Finding the strain along [001] under uniaxial stress at which ZnSiAs2 (I-42d) reaches a given volume per atom

We want to find the strain along [001] under uniaxial stress that brings the volume per atom of ZnSiAs2 (I-42d) to 21.789 Å³, with a tolerance of 0.010 Å³, using HSE06 calculations in VASP. In this exercise the calculations can be carried out only at the settings 0, +1.2, +2.4 and +3.6 %, so the answer must be chosen from among these values.

The first run, at 0 %, gives 21.588 Å³. So far the value is too low. Since stretching a crystal usually gives it more volume, the next setting should lie on the side that corrects this, and we therefore try +1.2 %, which gives 21.683 Å³. Drawing a straight line through the last two results, we expect the target near +2.5 %. We therefore run at +2.4 %, the closest setting available, and obtain 21.782 Å³. Since this is close enough to the target of 21.789 Å³, no further runs are needed.

To close the exercise, the table below summarizes each run in the sequence in which it was made.

| strain (%) | volume per atom (Å³) |
|---|---|
| 0 | 21.588 |
| 1.2 | 21.683 |
| 2.4 | 21.782 |